The target is a formation energy of -0.3620 eV/atom with a tolerance of 0.0700 eV/atom, among 13 crystals of space group Imm2 that contain carbon. Calculations use r2SCAN in VASP, one candidate at a time.

Earlier calculations give the volume per atom of each candidate:

```
candidate	volume per atom (Å³)
Si2C	12.897
Hf2SiC	14.523
Ti2Mo2CN	12.646
Ti2Ta2NbC5	10.804
Si4SnC	18.517
Ti2NbCN2	10.164
Si2SnPbC2	17.395
TiTa2W2C5	10.644
GeSn2C7	11.726
HfTa2W2C5	11.043
ZrHf3NbC3N2	11.975
ZrTa2W2C5	11.148
Ta2NbV2C5	10.372
```

In earlier results on crystals of space group Imm2 that contain carbon, the formation energy was mostly higher for those with a larger volume per atom. This trend guides the choice. The search starts with Si2C, which yields 0.0570 eV/atom. The last result is above the target, so ZrTa2W2C5 follows, whose volume per atom of 11.148 Å³ is smaller. It yields -0.4152 eV/atom. This crystal is the one that was looked for, so the search ends after two runs.